## Finding the pressure at which TaSbO5 (I4mm) has the required lattice parameter c

At which pressure does the lattice parameter c of TaSbO5 (I4mm) reach 9.14 Å, within 0.03 Å? This is answered with SevenNet-0 calculations in SevenNet. The accessible settings are limited to 0, 3, 6 and 9 GPa, and no intermediate values can be run.

A first run at 0 GPa yields 9.35 Å. So far the result is too high, and pressure usually shortens the lattice parameters. This points to 3 GPa as the next setting, which yields 9.13 Å. This is within the tolerance of the target, and the search ends.